In8SiGeO16 (P-1): finding the pressure that gives the wanted density

For In8SiGeO16 (P-1), which pressure gives a density of 6.30 g/cm³? A result within 0.02 g/cm³ counts. We find out with MACE-MPA-0+D3(BJ) in MACE 0.3.16. Keep the available settings in mind. They are 0, 2, 4 and 6 GPa, and nothing in between.

The first run, at 0 GPa, gives 6.09 g/cm³. The last value was too low. Since pressure raises the density, the right move is toward 4 GPa. The result there is 6.44 g/cm³. A straight line through the last two points meets the target at roughly 2.4 GPa. So we try 2 GPa next. The result is 6.29 g/cm³. That falls within the tolerance. We are done after three runs.